Calculations with PBE, done in VASP 6.6.1, are used to find the strain along [0001] under uniaxial stress at which the minimum direct gap of Zn3GaInO6 (R3m) comes to 0.83 eV, within a tolerance of 0.01 eV. For reference, the available settings are 0, +1, +2 and +3 %, and no others.

We begin at 0 %, which gives 0.95 eV.
A value above the target at the outermost setting leaves settings on one side only. The next, +2 %, yields 0.87 eV.
A linear estimate based on the two most recent runs points to about +3.0 %. Running at the nearest setting, +3 %, gives 0.83 eV.
After three runs, the answer is +3 %, where the value is 0.83 eV, in agreement with the target of 0.83 eV.